# Finding the biaxial strain in its plane that gives LaLuGeI2 (single layer) a set mean nearest-neighbour distance

Target: a mean nearest-neighbour distance of 2.9953 Å for LaLuGeI2 (single layer), within 0.0020 Å. Calculations with PBEsol in VASP search over biaxial strain in its plane. Available settings for runs: -1.2, 0, +1.2 and +2.4 %, and none in between.

Run one: 0 %, with 3.0092 Å.

So far the result is too high, and stretching a crystal usually moves its atoms apart. The search therefore moves to -1.2 %: 2.9958 Å.

This is within tolerance of the target, 2.9953 Å, and the search ends after two runs.